**Which pressure brings MnNi2Ge (Heusler) to the wanted density**

At which pressure does MnNi2Ge (Heusler) reach a density of 8.518 g/cm³, within 0.030 g/cm³? I worked this out with SevenNet-0 calculations in SevenNet. For the setting itself, the options are limited to 0, 2.5, 5, 7.5 and 10 GPa.

The first run, at 5 GPa, gave 8.647 g/cm³.

With the current value too high, and given that pressure raises the density, the sensible next step was 2.5 GPa. It produced 8.505 g/cm³.

That was close enough, so the search ended after two runs.

Exactly 8.518 g/cm³ should lie at about 2.73 GPa, interpolating between the runs.